Among 10 niobium vacancies, one with a defect formation energy of 4.04 eV within 0.20 eV is sought. rev-vdW-DF2 calculations in VASP treat one candidate at a time.

Earlier calculations provide the outward shift of the neighbours for all candidates, as shown here.

```
candidate   crystal structure                                      defect  mean outward shift of neighbours (Å)
NbWSe4                  P-6m2                Nb vacancy, cell of 23 atoms                                  0.02
NbS2                 P6_3/mmc                Nb vacancy, cell of 23 atoms                                  0.03
NbWS4                   P-6m2                Nb vacancy, cell of 23 atoms                                  0.04
NbWTe4                  P-6m2                Nb vacancy, cell of 23 atoms                                  0.00
NbMoTe4                 P-6m2                Nb vacancy, cell of 23 atoms                                  0.00
NbMoTe2Se2              P-6m2                Nb vacancy, cell of 23 atoms                                  0.06
NbSe2                P6_3/mmc                Nb vacancy, cell of 23 atoms                                  0.01
Nb2WMoS8                 Pmm2  Nb vacancy (site 2 of 2), cell of 23 atoms                                  0.02
NbFeSe4                 P-6m2                Nb vacancy, cell of 23 atoms                                  0.01
NbWTe2S2                P-6m2                Nb vacancy, cell of 23 atoms                                 -0.04
```

Within niobium vacancies, earlier data link a larger outward shift of the neighbours with a higher defect formation energy in most cases. This guides the choice, and the rule is not applied beyond niobium vacancies. Starting with the Nb vacancy in NbSe2, the calculated defect formation energy is 1.55 eV. The result falls short of the target. Next is the Nb vacancy in NbMoTe2Se2, whose outward shift of the neighbours is larger at 0.06 Å, and it gives 4.30 eV. Too high: the search moves to a smaller outward shift of the neighbours, choosing the Nb vacancy in NbWS4 (0.04 Å). The result is 5.55 eV. The Nb vacancy in NbWS4 does not follow the rule of thumb, and the outward shift of the neighbours evidently is not all that matters. The search goes on. The next candidate, the Nb vacancy in NbWSe4, has a smaller outward shift of the neighbours of 0.02 Å and gives 4.08 eV. This crystal is the one sought, and the search ends after four runs.